Setting the mean nearest-neighbour distance of Ga3B2N5 (I-4m2) by adjusting the shear strain between [001] and [110]

Using LAK as run in VASP, calculations are performed for Ga3B2N5 (I-4m2) at several values of the shear strain between [001] and [110] until its mean nearest-neighbour distance lies within 0.002 Å of 1.743 Å. The calculations are possible at the settings 0, +1.5, +3 and +4.5 % and at no others.

The first calculation, at +3 %, gives 1.754 Å.

With the value above the target and only one run available, it is not clear in which direction to proceed, so the setting is tried at 0 % as well. This gives 1.776 Å.

A linear estimate from the last two points puts the target at roughly +4.5 %. The next run is therefore made at +4.5 %, the nearest available setting, and gives 1.743 Å.

The value now agrees with the target of 1.743 Å within the tolerance, and the search is complete after three runs.